Question: which biaxial strain in the (10-10) plane brings the density of AlGaPN (P3m1) to 3.86 g/cm³, within 0.01 g/cm³? Method: r2SCAN+rVV10 in VASP. The settings that can be computed are -3, -2, -1 and 0 %.

The search starts at 0 %. The result there is 3.82 g/cm³. A value that is too low calls for a change of setting. It is known that stretching a crystal usually lowers its density. This points to -1 %. With -1 %, the value is 3.86 g/cm³. The result meets the target within the tolerance. No further runs are needed.